The task is to find the strain along [11-20] under uniaxial stress at which the minimum direct gap of Se (P3_221) reaches 1.62 eV, within 0.01 eV. We answer this with GLLB-SC calculations in GPAW. The relaxation of the structures was carried out with r2SCAN+D3(BJ), before the calculations reported here. The workflow can run calculations only at -2.25, -1.5, -0.75 and 0 %.

The first run, at 0 %, gives 1.70 eV.

The first run used the setting at one end of the available range, and its result was too high. That leaves only the settings on one side, so the workflow moves on to -1.5 %, which gives 1.62 eV.

This meets the target within the tolerance, and the search is complete after two runs.